A target effective electron mass among crystals that contain barium

Calculations with r2SCAN+D3(BJ) in GPAW are run on one candidate at a time to find which of 11 crystals that contain barium has an effective electron mass of 0.60 mₑ, within 0.01 mₑ.

Earlier calculations give the minimum direct gap of each candidate, and these values are listed in the following table.

```
candidate         minimum direct gap (eV)
BaLi2S2 (P-3m1)                     3.401
BaPbF4 (P4/nmm)                     4.582
BaAg2S2 (P-3m1)                     1.326
BaF2 (fluorite)                     7.495
BaS (rock salt)                     2.635
BaCuSeF (P4/nmm)                    1.732
BaNa2S2 (P-3m1)                     3.617
BaCaO2 (P-6m2)                      3.342
K2BaS2 (P-3m1)                      3.336
BaO (P4/nmm)                        3.961
BaP2H4O4 (Ccce)                     5.699
```

Earlier results for crystals that contain barium show that those with a larger minimum direct gap mostly have a larger effective electron mass, and this guided the choice of candidates.

The search begins with K2BaS2, and the calculation gives 0.36 mₑ. The value falls short, so BaP2H4O4 is calculated next, as its minimum direct gap of 5.699 eV is larger. This gives 0.72 mₑ. According to a linear estimate based on the last two results, a minimum direct gap of about 4.911 eV should meet the target. Of the remaining candidates, BaPbF4 lies closest at 4.582 eV, and the calculation returns 0.59 mₑ. This crystal is the one that was looked for, and the search stopped here.